Calculations with PET-OMat-S in UPET were used to find the pressure giving Sr3SiSe (P3m1) a lattice parameter a of 4.89 Å, within 0.01 Å. Only the settings 0, 1, 2 and 4 GPa were available for the runs.

The search began at 0 GPa, which gave 4.96 Å. The result up to this point was too high, and pressure usually shortens the lattice parameters. The search therefore went on with 2 GPa, which gave 4.89 Å. The value lay within the tolerance, which ended the search.